This section determines the biaxial strain in the (0001) plane at which GaInN2 (P3m1) has a volume per atom of 13.739 Å³, within 0.030 Å³, using PBEsol in Quantum ESPRESSO. At present, runs can be set up at -1, 0, +1 and +2 % only.

The first run, at 0 %, gives 13.349 Å³.

So far the value is too low. Since stretching a crystal usually gives it more volume, the next setting lies on the side that corrects this, and +1 % gives 13.536 Å³.

The last two runs, joined by a straight line, point to about +2.1 %. Taking the nearest setting, +2 %, gives 13.721 Å³.

With this, the search is complete after three runs.